### Search among crystals of space group P6_3/mmc that contain silver for a target density of states near the Fermi level

A density of states near the Fermi level of 0.28 states/eV per atom, within 0.01 states/eV per atom, is the target of this search among 10 crystals of space group P6_3/mmc that contain silver. For each candidate, the density of states near the Fermi level is obtained from a separate PBE calculation in GPAW 26.7.0.

The mean atomic mass of each candidate is already known and is listed in the following table.

| candidate | mean atomic mass (u) |
|---|---|
| Ag3As | 100 |
| Al3Ag | 47 |
| InNiAg | 94 |
| Ag3Au | 130 |
| Na2AgSn | 68 |
| Ag | 108 |
| LiAgSn | 78 |
| Ag2Hg | 139 |
| Ti2Ag | 68 |
| NaAgSn | 83 |

In earlier results for crystals of space group P6_3/mmc that contain silver, the density of states near the Fermi level is mostly lower when the mean atomic mass is higher. The selection of candidates is based on this.

The first candidate is InNiAg, for which a density of states near the Fermi level of 0.53 states/eV per atom is obtained.

The last result exceeds the target. A candidate with a higher mean atomic mass is therefore calculated: Ag (108 u), which yields 0.28 states/eV per atom.

The target is thereby met within the tolerance, and this crystal is taken as the one looked for.